Which of the crystals of three elements has the effective electron mass we want

So we have 10 crystals of three elements to pick from. Target effective electron mass: 0.24 mₑ, tolerance 0.01 mₑ. Calculations are LDA in ABINIT, one crystal at a time. Structures first, then these numbers. The structures were relaxed with r2SCAN.

First, the band gap of each candidate. These come from earlier calculations.

| candidate | band gap (eV) |
|---|---|
| ZrSiC2 (R3m) | 0.94 |
| Sr3PbO4 (Pm-3m) | 1.56 |
| Cs4HgP2 (R-3m) | 0.56 |
| CsGeBr3 (cubic perovskite) | 0.55 |
| YIn5N6 (P-3m1) | 0.38 |
| CsGeI3 (cubic perovskite) | 0.53 |
| YGa5N6 (P-3m1) | 0.40 |
| HfGeO4 (P-4m2) | 1.15 |
| Si2GeC (I-42d) | 0.47 |
| ScInN2 (P4/mmm) | 0.45 |

For crystals of three elements, a larger band gap mostly goes with a larger effective electron mass. That is what earlier results show. So it guides our choice.

1. Start with ScInN2. It comes out at 0.10 mₑ.
2. That's below the target. We go for a larger band gap: ZrSiC2, with 0.94 eV. Result: 0.50 mₑ.
3. Draw a straight line through the last two results. Target at a band gap of about 0.62 eV. So we take Cs4HgP2, whose band gap is 0.56 eV. That gives 0.29 mₑ.
4. The straight line through the last two results hits the target near 0.47 eV in band gap. Of the crystals left, Si2GeC is nearest, with 0.47 eV. It comes out at 0.24 mₑ.

That matches 0.24 mₑ. This is the one. It took four runs.